Here we search for the biaxial strain in the (001) plane that gives Hf3Nb2O10 (I4/mmm) an in-plane stress of 14.280 GPa, with a tolerance of 1.000 GPa, by running PBEsol calculations in VASP 6.6.1. Runs are available at -2.4, -1.2, +1.2 and +2.4 % and at no other settings.

To begin, we try −1.2 %. The result is −7.794 GPa.
Our current value is too low. Because more stretching needs more tensile stress, the next run uses +1.2 %, and the result is 7.179 GPa.
A straight line through the last two runs reaches the target at about +2.3 %. The nearest available setting is +2.4 %, which gives 13.848 GPa.
This result is close enough to the target, so the search stops after three runs.